**Films that contain manganese with a target net spin moment per atom: a computational search**

The aim is to find, among 11 films that contain manganese, a crystal whose net spin moment per atom equals 1.489 μB to within 0.060 μB. Candidates are evaluated successively by r2SCAN calculations with VASP 6.6.1. Structural relaxation preceded the present calculations and was carried out with PBEsol.

The following table gives the density of states near the Fermi level of the candidates, taken from previous calculations.

\begin{tabular}{lrrr}
\hline
candidate & crystal structure & film & DOS within 0.2 eV of the Fermi level (states/eV per atom) \\
\hline
Mn2Ga5(100) & P4/mbm & 13.0 Å & 0.411 \\
MgMnGe(100) & P4/nmm & 9.6 Å & 0.488 \\
Mn2AlW(110) & Heusler & 4.1 Å & 0.690 \\
MnBi(10-10) & NiAs type & 11.0 Å & 0.393 \\
MnAlGe(001) & P4/nmm & 17.5 Å & 0.469 \\
MnFe3NiPt(110) & P4mm & 5.4 Å & 0.712 \\
MnFe2NiPt2(110) & P4/mmm & 3.8 Å & 0.669 \\
MnGaCo2(110) & Heusler & 8.0 Å & 0.748 \\
Mn3Sn(0001) & P6\_3/mmc & 6.4 Å & 0.908 \\
MnSi(001) & P2\_13 & 8.9 Å & 0.557 \\
Mn2B(100) & I4/mcm & 7.5 Å & 0.641 \\
\hline
\end{tabular}

Earlier results for films that contain manganese show that those with a higher density of states near the Fermi level mostly also have a larger net spin moment per atom. This tendency guides the choice of candidates. The initial candidate, MnSi(001), returns a net spin moment per atom of 1.046 μB. The result being too low, the search proceeds to MnFe2NiPt2(110), whose density of states near the Fermi level of 0.669 states/eV per atom is higher. It returns 2.011 μB. The linear estimate based on the preceding two results gives a density of states near the Fermi level of roughly 0.608 states/eV per atom. We therefore calculate Mn2B(100) (0.641 states/eV per atom), the closest remaining candidate, and obtain 1.508 μB. With this result, the desired crystal has been found after three runs in total.